Search over biaxial strain in the (001) plane for a set volume per atom in Si2Ge (Cm)

For Si2Ge (Cm), the question is which biaxial strain in the (001) plane gives a volume per atom of 21.615 Å³, to within 0.030 Å³. It is answered with PET-OMat-S calculations in UPET 0.3.1. The choice of setting is confined to -0.75, 0, +0.75 and +1.5 %.

The first run, at 0 %, gives 21.396 Å³. With the result too low and given that stretching a crystal usually gives it more volume, the search moves to +1.5 %: 21.819 Å³. A straight line through the last two runs reaches the target at about +0.78 %. The nearest available setting is +0.75 %, which gives 21.605 Å³. This is within the tolerance, so the search ends.